Point defects in crystals that contain nitrogen selected by change in volume per atom

Calculations with PET-MAD-S 1.6 in UPET, carried out for one candidate at a time, are used to find which of 8 point defects in crystals that contain nitrogen has a change in volume per atom of 4.4 % within 0.1 %. Earlier calculations give the distance to the site's neighbours of each candidate, as listed in the following table.

| candidate | crystal structure | defect | mean distance to neighbours (Å) |
|---|---|---|---|
| Sc6GaN7 | Immm | 16.7% Zr | 2.2407 |
| ScAlN2 | R-3m | Pb-doped, +2% biaxial strain in the (0001) plane, cell of 32 atoms | 2.2766 |
| TiMo7N8 | P3m1 | P-doped, cell of 32 atoms | 2.3659 |
| HfNbN2 | P-6m2 | 11.1% Ta | 2.1989 |
| TaN | WC type | Mo-doped, cell of 36 atoms | 2.2371 |
| Hf2CN | R-3m | Zr-doped, −0.5% biaxial strain in the (0001) plane, cell of 32 atoms | 2.3116 |
| TaWMoN3 | P3m1 | Bi-doped, cell of 24 atoms | 2.4680 |
| YSc2InN4 | I4/mmm | Sn-doped, cell of 32 atoms | 2.3049 |

Among point defects in crystals that contain nitrogen, a larger distance to the site's neighbours has in earlier results mostly gone together with a larger change in volume per atom, and the selection follows this relation.

The initial calculation, for HfNbN2 with 11.1% Ta, yields −0.1 %.

This is too low, so a crystal with a larger distance to the site's neighbours is taken next: P-doped TiMo7N8, whose distance to the site's neighbours is 2.3659 Å. It gives 3.4 %.

Since the result is too low, Bi-doped TaWMoN3 is chosen next for its larger distance to the site's neighbours (2.4680 Å). Its calculation yields 4.4 %.

With its result inside the tolerance, this crystal is the one sought, and no further candidates are examined.